Locating a target density for SiGe3 (P-4m2) by scanning the strain along [001] under uniaxial stress

We determine the strain along [001] under uniaxial stress at which the density of SiGe3 (P-4m2) reaches 4.63 g/cm³ within 0.01 g/cm³, using Tersoff calculations in LAMMPS. Within this study, simulations are restricted to 0, +1.5, +3 and +4.5 %.

We start at 0 % and obtain 4.66 g/cm³.

Because stretching a crystal usually lowers its density, a result that is too high points to +1.5 % as the next setting. This run gives 4.62 g/cm³.

Since this matches the target of 4.63 g/cm³ within the tolerance, no further runs are needed.